Which pressure gives ZrGeO4 (I4_1/a) the minimum direct gap we want

Goal: find the pressure at which the minimum direct gap of ZrGeO4 (I4_1/a) is 6.31 eV, give or take 0.02 eV. The calculations are done with HSE06@PBE in GPAW. The crystal structures had been relaxed with PBEsol before these calculations. The available settings are 0, 5, 10 and 15 GPa, and no others can be run.

Our first run is at 0 GPa, with a result of 6.09 eV. With the first run at one end of the range and its value too low, the remaining choices all lie on one side. Running 5 GPa gives 6.21 eV. Drawing a straight line through the last two results puts the target near 9.2 GPa. We run the closest setting, 10 GPa, and get 6.31 eV. This is close enough to the target of 6.31 eV, which ends the search after three runs.